This search targets a band gap of 4.4 eV, within 0.2 eV, among 12 crystals that contain magnesium. Each candidate is calculated separately with WC in Quantum ESPRESSO. All structures had been relaxed with PBE prior to these calculations.

The mean atomic mass of each candidate is already known and listed below.

```
candidate   structure  mean atomic mass (u)
MgHgO2           P3m1                  64.2
Mg3B2S6          Pnnm                  26.1
Mg3P2O8        P2_1/c                  20.2
Y2MgGe2        P4/mbm                  69.5
MgSiAs2        Pna2_1                  50.6
Ca3MgF8         Pm-3m                  24.7
CaMgF4         P4/mmm                  23.4
SrMgF4         Pmn2_1                  31.3
MgZn3Se2S2       P3m1                  55.3
MgCuP           P-62m                  39.6
BaCaMg2Zn2       Amm2                  59.5
MgCuO2          P-6m2                  30.0
```

For crystals that contain magnesium, a smaller band gap has mostly been found together with a higher mean atomic mass, and the selection relies on this. The search begins with CaMgF4. Its calculated band gap is 6.0 eV. Too high: the next candidate needs a higher mean atomic mass. SrMgF4, at 31.3 u, yields 5.9 eV. The result exceeds the target. We turn to MgCuP, whose mean atomic mass is higher at 39.6 u, and obtain 0.0 eV. The search ends without a match. The results so far and the guiding rule place the wanted crystal at a mean atomic mass between 31.3 u and 39.6 u, yet no untried candidate lies in that interval. The closest result, 5.9 eV, belongs to SrMgF4.